Screening crystals of three elements for a target effective hole mass

I am looking for a crystal among 10 crystals of three elements whose effective hole mass is 0.306 mₑ, give or take 0.050 mₑ. Each candidate is calculated separately with WC in GPAW 26.7.0.

I collected the band gap of the candidates from earlier calculations in the following table.

| candidate | band gap (eV) |
|---|---|
| AlGaO3 (R3c) | 3.68 |
| Al2TeC (I-42d) | 0.63 |
| YScO3 (P3m1) | 3.64 |
| LuAgS2 (R-3m) | 1.86 |
| LuGaO3 (cubic perovskite) | 2.98 |
| SrAsH (R3m) | 0.47 |
| MgCd2S3 (P3m1) | 1.47 |
| Si5SnC6 (P31m) | 2.33 |
| Cd2HgF6 (P-3m1) | 1.95 |
| Al2CdS4 (spinel) | 2.50 |

For crystals of three elements, earlier results link a larger band gap to a larger effective hole mass in most cases. That guided which candidate I took. I began with Si5SnC6. Its effective hole mass comes out as 0.662 mₑ. Above the target, so next comes LuAgS2, whose band gap is smaller at 1.86 eV. It gives 0.315 mₑ. This crystal meets the criterion, so I stopped after two runs.